Objective: a volume per atom of 19.5 Å³ ± 0.1 Å³ for SiGe (zinc blende), reached by adjusting the pressure. Method: PBEsol+D3(BJ), run in the unnamed code. Only 0, 2, 4 and 6 GPa are available as settings for the runs.

Run 1 at 0 GPa: 20.8 Å³.

The result so far is too high, and pressure lowers the volume per atom. On that basis the search continues with 4 GPa, which returns 19.9 Å³.

A straight line through the last two runs reaches the target at about 5.8 GPa. The nearest available setting, 6 GPa, gives 19.5 Å³.

This agrees with the target within tolerance, which ends the search.